## Screening crystals of space group I4/mmm that contain hydrogen by elastic constant C11

The task is to find which of 8 crystals of space group I4/mmm that contain hydrogen has an elastic constant C11 of 95 GPa, within 3 GPa. We calculate the elastic constant C11 for one candidate at a time with PET-OMAD-S in UPET. For each candidate, the formation energy is known from previous calculations:

```
candidate	formation energy (eV/atom)
Ba2HgH6	-0.333
Hf3TiH8	-0.579
Zr3TiH8	-0.644
Ca2HgH6	-0.256
Li2PdH4	-0.350
Ca2ZnH6	-0.400
Sr2HgH6	-0.311
Ca2CdH6	-0.306
```

We can use a trend from earlier results here. For crystals of space group I4/mmm that contain hydrogen, those with a higher formation energy mostly have a lower elastic constant C11.

We start with Ca2HgH6, which gives 90 GPa.

That is too low, so we move to a crystal with a lower formation energy: Sr2HgH6, at -0.311 eV/atom. It gives 75 GPa.

The result for Sr2HgH6 breaks the rule of thumb, a reminder that the formation energy is not the only factor. The search continues. Since the result is too low, the next candidate should have a lower formation energy. We take Ca2ZnH6 (-0.400 eV/atom) and get 121 GPa.

A linear estimate from the last two results points to a formation energy of roughly -0.350 eV/atom. The closest candidate left is Li2PdH4, at -0.350 eV/atom, which gives 95 GPa.

This is the crystal we were looking for, so the search stops here.